Screening of crystals that contain cadmium for a given formation energy

This section searches 16 crystals that contain cadmium for a formation energy of -1.396 eV/atom ± 0.070 eV/atom. Calculations use PBEsol in VASP, one candidate at a time.

The table lists the volume per atom of every candidate, taken from earlier calculations.

| candidate | structure | volume per atom (Å³) |
|---|---|---|
| K4Zn3CdO6 | P1 | 15.6 |
| CdHgO2 | P3m1 | 17.0 |
| ZnCdSi2O6 | R3 | 9.8 |
| CdPb2TeSe2 | Imm2 | 28.1 |
| Cd4Te3Se | Cc | 32.7 |
| Na2CdSiS4 | I-42m | 23.9 |
| MgCd3O4 | P3m1 | 15.2 |
| Cd8TeSe4S3 | P3m1 | 27.6 |
| GaCdCuO3 | P3m1 | 11.0 |
| Cd4SiSnO8 | I-4 | 14.6 |
| SrCdF4 | P4/nmm | 14.5 |
| SrCd2S3 | Cmmm | 25.2 |
| CdSi2GeO7 | C2 | 10.9 |
| Zn2BeCd3S6 | P3m1 | 21.1 |
| EuInCdPd | F-43m | 21.6 |
| CdHg2Te3 | C2 | 30.1 |

Among crystals that contain cadmium, a larger volume per atom has mostly gone with a higher formation energy in earlier results, and the search uses this.

Candidate 1: CdHgO2, result -0.627 eV/atom.

This is too high, so a crystal with a smaller volume per atom is next: ZnCdSi2O6, with 9.8 Å³. It gives -2.181 eV/atom.

A straight line through the last two results puts the target at a volume per atom of about 13.4 Å³. Of the candidates left, SrCdF4 comes nearest, at 14.5 Å³, and it gives -3.049 eV/atom.

SrCdF4 does not follow the rule of thumb: its result lies further from the target. Volume per atom alone does not determine the outcome. Since the value is below the target, K4Zn3CdO6 is chosen for its larger volume per atom (15.6 Å³). Result: -1.358 eV/atom.

This crystal fits the search, which ends after four runs.